Which of 9 crystals of space group Fm-3m has a density of states near the Fermi level of 0.599 states/eV per atom, within 0.010 states/eV per atom? I calculated the density of states near the Fermi level with optB88-vdW in VASP 6.6.1, one candidate at a time.

Here is the volume per atom of each candidate, as found in earlier calculations.

```
candidate  volume per atom (Å³)
CaMg3                     25.64
SrMg3                     28.02
Ni3Sn                     13.04
Y6Al2N                    24.28
YMg3                      24.07
LaMg3                     26.06
Y6Al2C                    25.01
Y6Al2O                    24.03
Sr2MnCoO6                 11.13
```

Earlier results offer a useful hint for crystals of space group Fm-3m. Those with a larger volume per atom mostly have a lower density of states near the Fermi level, so I chose with that in mind.

1. The first candidate is LaMg3, and its density of states near the Fermi level comes out as 0.523 states/eV per atom.
2. Falling short of the target, I turned to a crystal with a smaller volume per atom, Y6Al2O at 24.03 Å³. It gives 0.850 states/eV per atom.
3. By a straight line through the last two points, the target should lie at a volume per atom near 25.59 Å³. I chose CaMg3 (25.64 Å³) and got 0.604 states/eV per atom.

With this, the search is over: this crystal is the one I was after.